# Which isotropic strain gives MoTe2 (2H-MoS2 type) the band gap we want

The question is at which isotropic strain the band gap of MoTe2 (2H-MoS2 type) reaches 0.77 eV, within 0.01 eV. I answer it with r2SCAN+rVV10 calculations in the unnamed plane-wave code. The available runs cover -4.23, -2.54, -1.26, -0.62 and 0 %, with nothing in between.

The first result, at 0 %, is 0.87 eV.

The first run was made at an extreme of the available settings, and the value obtained was too high. Only the settings on one side therefore remain, and -1.26 % is taken next. It gives 0.84 eV.

A straight line through the last two results points to about -4.20 %. I run -4.23 %, the closest setting available, and it gives 0.67 eV.

A straight line through the last two runs reaches the target at about -2.48 %. The nearest setting available is -2.54 %, and it gives 0.78 eV.

This meets the target 0.77 eV within the tolerance, so no further runs are needed.